This search goes through 12 crystals of space group R3m looking for a longitudinal speed of sound of 3.34 km/s within 0.09 km/s. The longitudinal speed of sound of each candidate comes from a separate SevenNet-l3i5 calculation in SevenNet. From earlier calculations, the volume per atom of every candidate is already known:

```
candidate   volume per atom (Å³)
Mg3AlInO6                 11.820
Co2NiRu2                  12.448
MgHg3Se2S2                27.943
AlW3MoS8                  18.072
CdGeAsP                   25.664
Hf4CrCN4                  11.362
MnCdTe2                   34.148
AlGa4AsP4                 21.312
Cu2PtIr                   13.847
Cd5Te2SeS2                30.744
Al2Cu2Ag                  14.554
In7As3P4                  27.767
```

The search draws on a trend seen in earlier results for crystals of space group R3m: a larger volume per atom mostly comes with a lower longitudinal speed of sound.

The first candidate is Hf4CrCN4, and its longitudinal speed of sound comes out at 5.19 km/s. We need to come down, so we try CdGeAsP, whose volume per atom of 25.664 Å³ is larger. The calculation gives 3.80 km/s. A linear estimate from the last two results points to a volume per atom of roughly 30.397 Å³. We take Cd5Te2SeS2, at 30.744 Å³ the nearest one left, and obtain 3.38 km/s. This crystal meets the target within the tolerance. The search took three runs in total.